The task is to set the biaxial strain in the (001) plane so that the strain normal to the plane of B6PN5 (Cm) is -0.93 %, give or take 0.10 %. We use PBE calculations in VASP 6.6.1. Only the following settings are possible for the runs: -2.4, -1.2, +1.2 and +2.4 %.

We begin with a run at -1.2 %. It gives 0.51 %. The value so far is too high. We know that a crystal that is stretched in a plane usually gets thinner across it. So the next run used +2.4 %. It gave -0.94 %. That is close enough to the target of -0.93 %. The search stops here. By interpolation between the runs, the exact target of -0.93 % lies at about +2.38 %.